At what strain along [010] under uniaxial stress does SiGe4Sn5 (Cm) reach a volume per atom of 28.415 Å³, within 0.020 Å³? I worked it out with r2SCAN calculations in VASP 6.6.1. My runs are limited to 0, +1, +2 and +3 %, with nothing in between.

I started at 0 % and got 28.259 Å³. The current value is too low. I went to +1 % because stretching a crystal usually gives it more volume, and that run returned 28.422 Å³. That meets the target: at +1 % I get 28.422 Å³, after two runs in total. An interpolation between the runs puts the exact value of 28.415 Å³ at about +0.96 %.